The goal is a formation energy of -0.5067 eV/atom, within 0.0200 eV/atom, among 11 crystals of space group P4/mmm that contain palladium. We calculate candidates one by one with AM05 in VASP. For each candidate, we already know the volume per atom from previous calculations. The table collects these values.

| candidate | volume per atom (Å³) |
|---|---|
| MnFe2PdPt2 | 13.6 |
| Ga2PdPt | 14.5 |
| PdRuSi4 | 15.2 |
| FeCoNi5Pd | 11.1 |
| Mn2Pd5Pt | 14.2 |
| ZnNiPd2 | 13.0 |
| Pd2SiGe | 14.6 |
| FeNi5PdRe | 11.5 |
| MnFeNi5Pd | 11.3 |
| In2Pd | 20.8 |
| Y3Zn2Pd | 21.5 |

For crystals of space group P4/mmm that contain palladium, earlier results link a larger volume per atom to a lower formation energy in most cases, and we pick candidates accordingly.

1. We begin with PdRuSi4 and obtain a formation energy of -0.3667 eV/atom.
2. We need a lower result, so we take In2Pd, with a larger volume per atom of 20.8 Å³. The calculation gives -0.3628 eV/atom.
3. In2Pd moves the result away from the target, which shows the limits of the volume per atom as a guide. We need a lower result, so we take Y3Zn2Pd, with a larger volume per atom of 21.5 Å³. The calculation gives -0.5174 eV/atom.

That makes this crystal the one we want, and we stop here.